Out of 13 crystals of space group Fm-3m, which one has a mean nearest-neighbour distance of 2.952 Å (within 0.040 Å)? To find out, we calculated the mean nearest-neighbour distance for the candidates one after the other, using PET-OMat-S in UPET. Here is the mean atomic mass of each candidate, which is known before the search starts.

<table>
<tr><th>candidate</th><th>mean atomic mass (u)</th></tr>
<tr><td>K2SiF6</td><td>24.47</td></tr>
<tr><td>Li6MnCl8</td><td>25.35</td></tr>
<tr><td>TiMoPb2O6</td><td>65.42</td></tr>
<tr><td>K2PtBr6</td><td>83.63</td></tr>
<tr><td>Y2AlBiO6</td><td>50.98</td></tr>
<tr><td>Cs2CaZnBr6</td><td>85.07</td></tr>
<tr><td>Ba2TaInO6</td><td>66.64</td></tr>
<tr><td>K2ScAuCl6</td><td>53.28</td></tr>
<tr><td>Cs3Sb</td><td>130.12</td></tr>
<tr><td>Li2AlInI6</td><td>91.71</td></tr>
<tr><td>Rb2TeBr6</td><td>86.44</td></tr>
<tr><td>Ir7Sb</td><td>183.41</td></tr>
<tr><td>Rb2InAuI6</td><td>124.41</td></tr>
</table>

For crystals of space group Fm-3m, a higher mean atomic mass usually goes along with a larger mean nearest-neighbour distance, based on earlier results. This helped us choose the next candidate. For Cs3Sb, our first candidate, we get a mean nearest-neighbour distance of 4.046 Å. Since this is too high, the next candidate should have a lower mean atomic mass. We chose Y2AlBiO6 (50.98 u) and got 2.097 Å. A linear estimate based on the last two results gives a mean atomic mass of about 85.70 u. Of the remaining crystals, Cs2CaZnBr6 is closest at 85.07 u, and its result is 2.943 Å. The result for Cs2CaZnBr6, 2.943 Å, is within the tolerance, so Cs2CaZnBr6 is our answer. The search took three runs.